We seek the pressure at which MgTiO3 (I4/mcm) has a mean nearest-neighbour distance of 1.985 Å, within 0.001 Å. The calculations use PBE in SIESTA 5.4.2. We can run the calculation at 0, 2, 4 and 6 GPa, and at no other setting.

The first run is at 0 GPa. It gives 2.003 Å. The value so far is too high. We know that pressure usually brings the atoms closer together. The next setting is therefore 4 GPa. It gives 1.991 Å. Draw a straight line through the last two points. It meets the target near 6.0 GPa. At 6 GPa, the closest setting, we get 1.985 Å. This is within the tolerance. The search ends.